A target Fermi velocity among crystals that contain iridium

Which of 14 crystals that contain iridium has a Fermi velocity of 2.960 ×10⁵ m/s, within 0.200 ×10⁵ m/s? The Fermi velocity is calculated for one candidate at a time, with LDA in SIESTA 5.4.2. The following table shows the volume per atom for each candidate, taken from earlier calculations.

```
candidate              volume per atom (Å³)
InIrBi (half-Heusler)                22.588
TaIr3 (Cu3Au type)                   14.333
TaCoIrRu (Pmmm)                      13.299
ZnIr (CsCl type)                     13.096
IrRu3 (Pmm2)                         13.299
PtIr (R-3m)                          14.204
NbIr (P4/mmm)                        15.282
IrW (Pmma)                           14.495
IrSi2 (fluorite)                     15.047
Co2Ir (CdI2 type)                    11.552
AlCoCuIr (P3m1)                      12.161
IrW (P4/mmm)                         14.499
CoCuAgIr (P3m1)                      12.987
IrRu (R-3m)                          13.479
```

Earlier results for crystals that contain iridium suggest a rule. A larger volume per atom mostly comes with a higher Fermi velocity. Candidates were chosen with this in mind.

IrRu3 is calculated first. Its Fermi velocity comes out as 6.070 ×10⁵ m/s. The result is above the target. So the next candidate has a smaller volume per atom: Co2Ir, at 11.552 Å³. It gives 3.119 ×10⁵ m/s. The search ends with Co2Ir. Its value of 3.119 ×10⁵ m/s meets the target.